Here is how I searched 9 crystals that contain indium for a band gap of 1.155 eV, to within 0.020 eV. Each candidate was calculated separately with HISS+SOC in the unnamed plane-wave code. I already had the volume per atom of every candidate from previous calculations, listed below.

| candidate | volume per atom (Å³) |
|---|---|
| AlIn3As4 (P3m1) | 26.503 |
| Al3Ga2InSb6 (P3m1) | 29.641 |
| Al4In2Sb4AsP (Cm) | 28.046 |
| AlIn3Sb4 (P3m1) | 32.951 |
| AlIn3P4 (P3m1) | 23.907 |
| Al5In3Sb4As4 (Cm) | 28.271 |
| Al5GaIn2Sb4As4 (P1) | 27.566 |
| In5As4P (Imm2) | 27.285 |
| Al5Ga2InSb4As4 (P1) | 26.877 |

Among crystals that contain indium, a larger volume per atom has mostly gone with a smaller band gap in earlier results. I let that steer which candidate to try.

For Al4In2Sb4AsP, my first calculation, I got 0.443 eV. Too low. Next I took AlIn3P4, whose volume per atom is smaller (23.907 Å³), and got 2.357 eV. A straight line through the last two results puts the target at a volume per atom of about 26.506 Å³. Of the crystals left, AlIn3As4 comes nearest (26.503 Å³), and it gave 1.144 eV. So this is the crystal I was looking for, and I stopped after three runs.